Goal: among 11 crystals of space group P3m1, find one with a basal-plane lattice thermal conductivity at 300 K of 105.80 W/(m K) within 6.00 W/(m K). Each candidate is calculated in turn with PET-OMat-S+D3(BJ) using UPET.

For guidance, the known mean atomic mass of each candidate appears in the following table.

| candidate | mean atomic mass (u) |
|---|---|
| ScAlN2 | 25 |
| AlBPN | 21 |
| Ga5InN6 | 46 |
| Ga5InAs6 | 76 |
| Ga4In2Sb3As3 | 92 |
| GaInP2 | 62 |
| Al2Ga4Sb3As3 | 77 |
| Ga5InSb6 | 99 |
| MgZn2TeSe2 | 73 |
| Ga5InP6 | 54 |
| Al5GaN6 | 24 |

For crystals of space group P3m1, a higher mean atomic mass has mostly gone with a lower basal-plane lattice thermal conductivity at 300 K in earlier results. The choice is guided by that.

First up: AlBPN, with a basal-plane lattice thermal conductivity at 300 K of 219.79 W/(m K). Since the result exceeds the target, GaInP2 follows, with a higher mean atomic mass of 62 u, and yields 41.57 W/(m K). Linear estimate: a mean atomic mass near 47 u. The closest remaining candidate is Ga5InN6 at 46 u, which yields 101.76 W/(m K). This crystal is the one sought, matching 105.80 W/(m K). The search ends after three runs.